At which biaxial strain in the (001) plane does the strain normal to the plane of ZnGeN2 (Pna2_1) reach −0.471 %, within 0.100 %? This is answered with MACE-MPA-0 calculations in MACE. The accessible settings are limited to -2, -1, +1 and +2 %, and no intermediate values can be run.

The first run, at −2 %, gives 1.022 %. So far the result is too high, and a crystal that is stretched in a plane usually gets thinner across it. This points to −1 % as the next setting, which yields 0.504 %.

Using a straight line through the last two runs, the estimate is about +0.9 %. The nearest setting, +1 %, yields −0.495 %. That result lies within the tolerance, so the search stops here after three runs.